The question is: what biaxial strain in the (010) plane brings the strain normal to the plane of Mg3ZnS4 (C2/m) to -1.21 %, to within 0.10 %? The calculations use r2SCAN in VASP 6.6.1. For this question, the set of allowed settings is fixed: -2.4, -1.2, +1.2 and +2.4 %.

Run 1 is at -2.4 % and gives 1.52 %. At this point the result is too high. It is known that a crystal that is stretched in a plane usually gets thinner across it. Applying this, the next setting is +1.2 %, and the run gives -0.65 %. A linear estimate from the last two runs puts the target near +2.1 %. We use the closest available setting, +2.4 %. It gives -1.25 %. The result meets the target of -1.21 % within the tolerance. The search stops here.

All runs from this section are collected in the following table, in the order they were carried out.

| strain (%) | normal strain (%) |
|---|---|
| -2.4 | 1.52 |
| 1.2 | -0.65 |
| 2.4 | -1.25 |